# TiSiO4 (P2): setting the lattice parameter b by share of Ti replaced by Zr

The goal is the share of Ti replaced by Zr at which TiSiO4 (P2) has a lattice parameter b of 5.5709 Å, to within 0.0700 Å. Runs use PBEsol in Quantum ESPRESSO 7.5. The calculations can be run at 0, 33.3, 66.7 and 100 % and at no other settings.

A first run at 66.7 % yields 5.7424 Å. Too high, but one run alone gives no direction. A second run at 33.3 % gives 5.4167 Å. The search ends without a match. The target of 5.5709 Å falls between the results of the neighbouring settings 33.3 % and 66.7 %, and both miss it by more than the tolerance. 33.3 % comes closest, at 5.4167 Å. Linear interpolation puts the target near 49 %.